The search covers 8 crystals that contain silicon, with the goal of a volume per atom of 9.809 Å³ to within 0.500 Å³. Candidates are calculated one by one with SevenNet-0 as implemented in SevenNet.

The following table gives the known mean atomic mass of every candidate.

```
candidate	structure	mean atomic mass (u)
Zr2HfSiO8	Cm	43
Si2GeSnO8	C2/m	31
CoPdSi	Pm	64
Si10GeSn	Cm	39
ZnAl2SiO6	P4/mmm	24
Si2GeSn	Pmma	62
Ni8SiGe3	P-6m2	60
AlCo4Si	P-6m2	48
```

Among crystals that contain silicon, a higher mean atomic mass has mostly gone with a larger volume per atom in earlier results, and the search makes use of this.

The first candidate is AlCo4Si, whose volume per atom comes out as 11.037 Å³. The result lies above the target, so the search turns to Zr2HfSiO8, whose mean atomic mass of 43 u is lower. Its calculated value is 13.273 Å³. The value for Zr2HfSiO8 runs against the expected trend and lies further from the target. Other factors besides the mean atomic mass play a part, and the search continues. Since the result is above the target, a crystal with a lower mean atomic mass is chosen next. This is Si2GeSnO8, whose mean atomic mass is 31 u, and its result is 9.531 Å³. That result is within the tolerance, so this is the crystal that was sought.